We have 12 films that contain oxygen and want one with an electron affinity of 3.2 eV, allowing 0.1 eV. Calculations with LDA in VASP are made for one candidate at a time. Before these calculations, the structures were relaxed with a different method, PBEsol.

We start from values of band gap that were already calculated for every candidate:

```
candidate       crystal structure    film  band gap (eV)
HfSnO4(100)                  Cmmm   6.8 Å          1.716
MgSnO2(010)                P2_1/m   7.0 Å          1.676
TaInO4(001)                  P2/c  10.3 Å          2.680
ZrTiO4(001)                  P2/c  12.7 Å          2.186
Li2SnO3(100)               Cmc2_1  15.1 Å          2.164
Ti3Zn2O8(0001)               R-3m  14.1 Å          2.142
Ag2O(111)                   Pn-3m   5.4 Å          0.725
SnSiO4(010)                  Cmmm   6.4 Å          1.622
Cu2O(111)                   Pn-3m   4.9 Å          0.779
MgSnO3(11-20)                 R-3  10.6 Å          1.315
Sc2O3(0001)                  R-3c   9.4 Å          4.072
La2AlGaO6(100)               I4/m  10.8 Å          3.238
```

A useful guide comes from earlier results for films that contain oxygen. Those with a larger band gap mostly have a smaller electron affinity, so we pick candidates with this in mind.

The first candidate is ZrTiO4(001), and its electron affinity comes out as 4.3 eV.

The result is above the target. We therefore try La2AlGaO6(100), with a larger band gap of 3.238 eV, and obtain 3.3 eV.

This is the crystal we were looking for, and the search ends here after two runs.